### Finding the biaxial strain in the (001) plane that gives HfGeO4 (I4_1/a) a chosen mean nearest-neighbour distance

Aim of this experiment: find the biaxial strain in the (001) plane that brings the mean nearest-neighbour distance of HfGeO4 (I4_1/a) to 1.875 Å (tolerance 0.002 Å). Method: SevenNet-l3i5, as implemented in SevenNet. For this question, only the settings -1.2, 0, +1.2 and +2.4 % are open to us in the runs.

At 0 %, the first calculation gives 1.850 Å.

Known from physics: stretching a crystal usually moves its atoms apart. With the current value too low, the search moves to +2.4 % and obtains 1.874 Å. With this, the target of 1.875 Å is met within the tolerance, and the search stops.